# Choosing the pressure at which Ge4Te3Se (C2/m) attains a required lattice parameter b

For Ge4Te3Se (C2/m), which pressure gives a lattice parameter b of 4.1588 Å, within 0.0080 Å? We answer this with calculations in GPAW, using r2SCAN. Calculations can be run only at the following settings: 0, 2, 4 and 8 GPa.

We begin at 2 GPa, which gives 4.1104 Å. As things stand the result is too low. We know that pressure usually shortens the lattice parameters, and this points towards 0 GPa. That setting gives 4.1549 Å. This is within the tolerance of the target, and the search is complete.